SrCu2N2 (P2/m): choosing the biaxial strain in the (010) plane to reach a given volume per atom

This section determines the biaxial strain in the (010) plane at which SrCu2N2 (P2/m) has a volume per atom of 14.55 Å³, to within 0.03 Å³, using PBE calculations in SIESTA 5.4.2. Only a fixed set of settings could be run, namely -1.5, -0.75, 0, +0.75 and +1.5 %.

I began at 0 %, which gave 14.38 Å³. It is known that stretching a crystal usually gives it more volume. Because the current value was too low, this pointed to +0.75 % as the next setting, and the run there gave 14.53 Å³. This is within the tolerance, so the search ended there after two runs.